### Progress on finding the thickness of a film with (101) faces that gives PdPt (P4/mmm) the wanted mean nearest-neighbour distance

Our aim was to locate the thickness of a film with (101) faces at which PdPt (P4/mmm) has a mean nearest-neighbour distance of 2.7181 Å, allowing a deviation of 0.0030 Å, and we did this through a series of PET-MAD-S 1.6 calculations in UPET 0.3.1. The set of settings we were able to run comprises 4.6, 6.8, 9.1 and 11.4 Å and nothing else.

At 9.1 Å, the first calculation returned 2.7329 Å. The result lay too high. To learn which way to move, we ran a second calculation at 4.6 Å, giving 2.6904 Å. Since the results at 4.6 Å and 9.1 Å bracket the target, the next run was placed at 6.8 Å, in between, and gave 2.7161 Å. This brought the search to an end after three runs: the setting 6.8 Å gives 2.7161 Å, as close to 2.7181 Å as required.

For reference, every run mentioned above is collected in the following table in the order it was carried out.

```json
[
  {"thickness (Å)": 9.1, "mean nearest-neighbour distance (Å)": 2.7329},
  {"thickness (Å)": 4.6, "mean nearest-neighbour distance (Å)": 2.6904},
  {"thickness (Å)": 6.8, "mean nearest-neighbour distance (Å)": 2.7161}
]
```